My aim was to find the share of Au replaced by Ag for which the density of Au8Sn (I4/mmm) comes to 14.1 g/cm³ with an accuracy of 0.4 g/cm³. I did this with PBEsol in Quantum ESPRESSO 7.5. My calculations are limited to the settings 0, 25, 50, 87.5 and 100 %.

I began with a run at 25 %, which gave 16.0 g/cm³. The value was above the target, but with only one run I did not know in which direction to change the setting. I therefore tried 50 % next and got 14.2 g/cm³. Because this result is within the tolerance of the target, I did not need any further runs.